Finding the share of Sc replaced by In that gives YSc2AlN4 (R3m) the wanted mean nearest-neighbour distance

The question here is what share of Sc replaced by In brings the mean nearest-neighbour distance of YSc2AlN4 (R3m) to 2.233 Å, to within 0.002 Å. Calculations with PET-MAD-S 1.6 in UPET answer it. The settings we could run are 0, 25, 50, 75 and 100 %. Nothing in between was computed.

The first calculation, at 25 %, gives 2.225 Å. That's too low, and one run doesn't show which way to go, so the next is at 50 %. It gives 2.234 Å. That is within the tolerance, so the search stops here.